For TiVMoN3 (Imm2), the pressure is sought at which the lattice parameter a equals 2.9349 Å within a tolerance of 0.0010 Å. The calculations use MACE-MPA-0 in MACE 0.3.16. At settings other than 0, 3, 6 and 9 GPa, no runs could be done.

Starting at 3 GPa, one obtains 2.9448 Å.

The current result is too high, and pressure usually shortens the lattice parameters. This fixes the side on which the next setting is chosen. At 9 GPa the calculation gives 2.9267 Å.

By a linear estimate based on the last two runs, the target lies at about 6.3 GPa. The next run is therefore at 6 GPa, with the result 2.9354 Å.

The value 2.9354 Å, obtained at 6 GPa, meets the target after three runs.